**Screening crystals of space group R-3m for a target elastic constant C44**

Target: an elastic constant C44 of 140.96 GPa, within 5.00 GPa. Candidates: 14 crystals of space group R-3m. Method: PBEsol in VASP 6.6.1, one candidate at a time.

Below is the volume per atom for each candidate. These values come from earlier calculations.

\begin{tabular}{lr}
\hline
candidate & volume per atom (Å³) \\
\hline
Bi4Te2Se & 32.296 \\
KNaI2 & 37.655 \\
CrB3 & 7.769 \\
Ta2Al3Ni & 14.497 \\
Bi4S3 & 27.359 \\
NiRu & 12.026 \\
Ba2AuClO2 & 25.151 \\
K4HgAs2 & 37.302 \\
NaYS2 & 22.061 \\
CsNaI2O8 & 18.368 \\
BaHgSe2 & 43.364 \\
Ca2AsI & 29.895 \\
NaLaS2 & 24.758 \\
BaHgF4 & 16.870 \\
\hline
\end{tabular}

The search relies on a rule for crystals of space group R-3m. From earlier results, those with a larger volume per atom mostly show a lower elastic constant C44.

The search begins with K4HgAs2, which gives 5.04 GPa.

Below the target, so we move to a smaller volume per atom. BaHgF4 has 16.870 Å³ and gives 23.54 GPa.

Too low. We pick a candidate with a smaller volume per atom, CrB3 (7.769 Å³). The result is 238.20 GPa.

A linear estimate from the last two results gives a volume per atom of about 11.892 Å³. The closest remaining candidate is NiRu, at 12.026 Å³. The result is 138.58 GPa.

Result: NiRu, with 138.58 GPa. This meets the target of 140.96 GPa.